For NbO (Pm-3m), the elastic constant C12 depends on pressure. The aim is a value of 130 GPa, within 1 GPa. The calculations are done with PET-OMAD-S in UPET 0.3.1. The settings at which a calculation may be performed are restricted to 0, 1.5, 3 and 6 GPa.

The search begins at 0 GPa. There the value is 117 GPa. The first value was too low. It came from a setting at the end of the range. Every other setting lies on the same side. We try 1.5 GPa and get 121 GPa.

Draw a straight line through the last two results. It meets the target near 4.9 GPa. The closest setting is 6 GPa, which gives 131 GPa. This is within the tolerance. The search ends here.